Goal: a band gap of 1.30 eV for K4ZnAs2 (R-3m), within 0.01 eV, by adjusting the pressure. All runs use r2SCAN in VASP 6.6.1. In this workflow I am limited to the settings 0, 0.5, 1 and 1.5 GPa.

I start at 0 GPa, which gives 1.13 eV. Run one was made at the extreme setting and fell short of the target. With the remaining settings all on one side, 1 GPa came next. Its result was 1.25 eV. The straight line through the last two results crosses the target at about 1.42 GPa. At the nearest setting, 1.5 GPa, I get 1.30 eV. The value is within the tolerance, which completes the search in three runs.